Which share of C replaced by N brings the lattice parameter a of TiC (zinc blende) to 4.6461 Å, within 0.0020 Å? Calculations with MACE-MPA-0+D3(BJ), carried out in MACE, settle this. The available runs are limited to 0, 6.25, 12.5 and 25 %.

The search starts at 12.5 %, where the value is 4.6674 Å. This is too high. One run does not show which way to go, so a second run follows at 6.25 %. It gives 4.6722 Å. The value moved away from the target. We therefore turn to 25 %, on the other side, which yields 4.6464 Å. With this result the target is met within the tolerance. In total the search took three runs.

For reference, the next table records every run in this section. The rows follow the order in which the runs were made.

| share replaced (%) | a (Å) |
|---|---|
| 12.5 | 4.6674 |
| 6.25 | 4.6722 |
| 25 | 4.6464 |